Picking one of the crystals that contain rubidium by its elastic constant C13

The task: among 15 crystals that contain rubidium, find one whose elastic constant C13 is 15.72 GPa, within 2.00 GPa. We run SevenNet-l3i5+D3(BJ) in SevenNet for one crystal at a time. We already know the volume per atom of each candidate from earlier calculations:

```
candidate    structure  volume per atom (Å³)
RbHf2AlS6       P4/mmm                 24.88
Rb3Ta3B2O12      P-62m                 13.58
CsRbCl2         P4/mmm                 33.10
RbNaHI            P4mm                 33.18
RbLiIBr            R3m                 32.26
RbN3              R-3m                 23.01
RbInH8N4          P4/n                 11.14
RbTlO           P4/nmm                 31.90
RbNaTa2O6       P4/mmm                 12.86
RbNaI2O8          R-3m                 17.48
Rb3Cr2Cl9     P6_3/mmc                 26.64
RbHf2AlO6       P4/mmm                 14.43
RbN3            P4/mmm                 19.56
RbLiBrCl           R3m                 26.45
Rb3Mo2Cl9     P6_3/mmc                 27.24
```

Earlier results give us a rule of thumb for crystals that contain rubidium. When the volume per atom is larger, the elastic constant C13 is mostly lower. This guides which candidate we try.

We start with CsRbCl2. The result is 8.29 GPa.

The result is too low. We move to a smaller volume per atom and take RbTlO (31.90 Å³). It gives 9.43 GPa.

That is too low. So next we pick a crystal with a smaller volume per atom: Rb3Mo2Cl9, at 27.24 Å³. It gives 8.50 GPa.

For Rb3Mo2Cl9, the value went the wrong way. The rule of thumb did not hold here. The volume per atom is only part of the story, so we continue. We are below the target. So we look for a smaller volume per atom. RbHf2AlS6, at 24.88 Å³, gives 25.79 GPa.

A straight line through the last two results puts the target at a volume per atom of about 26.25 Å³. Of the crystals left, RbLiBrCl comes nearest, at 26.45 Å³. It gives 16.59 GPa.

So the search ends here, after five runs. This is the crystal we wanted.